Pressure and the minimum direct gap of BN (P-6m2)

Calculations with LDA in FLEUR are used to identify the pressure that brings the minimum direct gap of BN (P-6m2) to 4.21 eV, within 0.01 eV. The atomic positions and cell shapes were taken from earlier relaxations carried out with rev-vdW-DF2. For this purpose, computations are limited to the values 0, 1.5, 3 and 6 GPa.

The search begins at 6 GPa, where the result is 4.09 eV. The search began at the edge of the range of settings, where the computed value proved too low. All remaining candidates lie on a single side, and among them 1.5 GPa is examined next, with a result of 4.21 eV. With this result the target of 4.21 eV is met within the tolerance, and the search is complete.